# Which pressure gives the target band gap for KBrO3 (R3m)

To find out which pressure brought the band gap of KBrO3 (R3m) to 3.53 eV (within 0.03 eV), I did a series of calculations in GPAW 26.7.0 with rSCAN. The structures were not relaxed in these runs, as that had already been done with r2SCAN. I was limited to runs at 0, 1.5, 3 and 4.5 GPa, so no intermediate settings were tried.

I started at 0 GPa, which gave 4.06 eV. The result from the first run, made at an end setting, was too high. Because no setting existed past that end, the search could only continue in one direction, and 3 GPa gave 3.68 eV.

From a linear estimate based on the last two runs, the target lay at about 4.2 GPa. I used 4.5 GPa, the nearest setting available, and got 3.54 eV. That was within the tolerance of the target, so the search stopped there.

Below is the full list of runs, in the same order as they were made.

| pressure (GPa) | band gap (eV) |
|---|---|
| 0 | 4.06 |
| 3 | 3.68 |
| 4.5 | 3.54 |